Which of 9 crystals of space group P3m1 has a maximum zone-centre phonon frequency without LO shift of 830.26 cm⁻¹, within 20.00 cm⁻¹? The maximum zone-centre phonon frequency without LO shift is calculated with PBEsol in VASP, one candidate at a time. Earlier calculations give the volume per atom of each candidate:

```
candidate  volume per atom (Å³)
ZrNbCN                   11.507
ScAgS2                   20.076
Al5InN6                  11.259
Zn6TeS5                  20.574
CuAgSn2                  20.162
YScO3                    12.106
Mg4TeSe3                 27.824
Li2ICl                   25.658
MnSiSb2                  26.452
```

In earlier results for crystals of space group P3m1, those with a larger volume per atom mostly have a lower maximum zone-centre phonon frequency without LO shift. The choice of candidate follows this trend.

The search starts with MnSiSb2, which gives 364.34 cm⁻¹. Below the target. Next is ZrNbCN, whose volume per atom is smaller at 11.507 Å³, giving 710.40 cm⁻¹. A smaller volume per atom should raise the result, so Al5InN6 (11.259 Å³) follows and gives 838.31 cm⁻¹. With this result, the crystal sought is found after three runs.